This search uses PBE+D3(BJ) in CP2K to find the biaxial strain in the (001) plane at which InCuGeSe4 (I-4) reaches an in-plane stress of −0.37 GPa within 0.08 GPa. Runs were not possible at arbitrary settings. We could use -2, -1, +1 and +2 % and no others.

At +2 %, the starting point, the calculation yields 0.70 GPa. The result so far is too high. Since more stretching needs more tensile stress, the next setting should lie on the side that corrects this, so we ran +1 %, which gave 0.36 GPa.

Drawing a straight line through the last two results, we expect the target near −1.1 %. We take the closest setting we can, −1 %, and get −0.38 GPa. This meets the target within the tolerance, and the search stops here. All together, three runs were made.